# Adjusting biaxial strain in its plane to set the effective hole mass of GeSe (single layer)

Target: effective hole mass of GeSe (single layer) equal to 0.14 mₑ, tolerance 0.01 mₑ. Variable: biaxial strain in its plane. Method: PBE. Program: GPAW. Atomic positions and cell parameters were taken from a preceding PBEsol relaxation. Runs are available only at the following settings: 0, +0.8, +1.6 and +3.2 %.

At 0 %, the calculated value is 0.12 mₑ. The initial run, at the outermost available setting, gave a value that is too low. One side of the range is left. +0.8 % is tried next and yields 0.14 mₑ. This value lies within the tolerance around the target of 0.14 mₑ, so the search stops here.